Bulk modulus as a selection criterion for crystals that contain copper

Calculations with EAM in LAMMPS 22 Jul 2025 are carried out on 11 crystals that contain copper, one at a time, to find one with a bulk modulus of 146 GPa, within 2 GPa.

The table below lists the previously calculated mean nearest-neighbour distance for each of the candidates.

| candidate | structure | mean nearest-neighbour distance (Å) |
|---|---|---|
| NiCu4 | C2/m | 2.5325 |
| CoCu3 | C2/m | 2.5325 |
| CoNiCu2 | Pmmm | 2.5137 |
| Co3Ni2Cu3 | P2/m | 2.4994 |
| CoCu5Ag2 | P3m1 | 2.5806 |
| CoCu5 | P4/mmm | 2.5354 |
| CoNi2Cu | Cmmm | 2.5050 |
| TiCu4Pt | F-43m | 2.5191 |
| Ti3Al2Cu | P2/m | 2.7813 |
| NiCu2Au | P2/m | 2.6025 |
| CuAuPd | P2/c | 2.6929 |

Previous calculations on crystals that contain copper show a tendency for the bulk modulus to be lower when the mean nearest-neighbour distance is larger. This tendency informs the choice of the next candidate.

Co3Ni2Cu3 is taken as the first candidate. The calculated bulk modulus is 159 GPa.

The target has been exceeded, which calls for a larger mean nearest-neighbour distance. The next candidate is CoCu5, with 2.5354 Å, and the result is 133 GPa.

A straight line through the last two results places the target at a mean nearest-neighbour distance of about 2.5174 Å. Of the remaining candidates, TiCu4Pt comes closest, at 2.5191 Å, and gives 166 GPa.

As the result is too high, a candidate with a larger mean nearest-neighbour distance is taken next. For NiCu4 (2.5325 Å), the calculation gives 147 GPa.

With this result the search is complete after four runs. The crystal matches 146 GPa within the tolerance.